The aim is the biaxial strain in the (0001) plane at which Mg2ZnO3 (P-3m1) has a mean nearest-neighbour distance of 2.114 Å, to within 0.001 Å. Calculations use PET-OMat-S in UPET 0.3.1. Runs are restricted to -2.4, -1.6, -0.8 and 0 %, and the search is confined to these settings.

First, 0 %: the run gives 2.132 Å. It is known that stretching a crystal usually moves its atoms apart. Because the current value is too high, the next run used -0.8 % and obtained 2.123 Å.

The last two runs, joined by a straight line, point to about -1.60 %. At -1.6 %, the nearest available setting, the result is 2.114 Å. Since the result is within the tolerance, the search ends.